Setting the lattice parameter a of GaSe (single layer) by share of Se replaced by S

For GaSe (single layer), which share of Se replaced by S gives a lattice parameter a of 3.709 Å within 0.010 Å? Calculations with PBE in VASP answer this. The run grid is fixed at 0, 16.7, 66.7, 83.3 and 100 %. Points between these settings cannot be run.

We begin at 100 % and get 3.643 Å. Too low on the first run, which used an end setting. The remaining settings all lie on one side. Next: 66.7 %. Result: 3.710 Å. The result is close enough to 3.709 Å. The search ends here, after two runs.